**Target density within crystals of four elements**

Candidates are calculated one after another until one has a density of 6.91 g/cm³, within 0.10 g/cm³. The pool holds 9 crystals of four elements. The method is r2SCAN in VASP 6.6.1. Already known for all candidates is the mean atomic mass. It appears in the table.

| candidate | structure | mean atomic mass (u) |
|---|---|---|
| Cs2SnPbF6 | P4/mmm | 70.6 |
| In6Sb3PN2 | Cm | 92.8 |
| Cs2GaAuI6 | P4/mmm | 129.4 |
| Ag2GePbO4 | Ama2 | 69.9 |
| Ba2NbFeO6 | P4/mmm | 51.9 |
| ZnCd2TeSe2 | P-3m1 | 96.0 |
| YSc4InN6 | Amm2 | 39.0 |
| Sc2TiAlO6 | P4/mmm | 26.1 |
| CaYCu3S4 | P-43m | 49.8 |

This search draws on earlier results for crystals of four elements. In those, the density was mostly higher when the mean atomic mass was higher. The next candidate is chosen accordingly. Candidate one is Cs2SnPbF6. The calculated value is 5.35 g/cm³. The result falls short. Next comes ZnCd2TeSe2, with a higher mean atomic mass of 96.0 u. The calculation gives 6.86 g/cm³. This is the crystal sought. The search stops after two runs.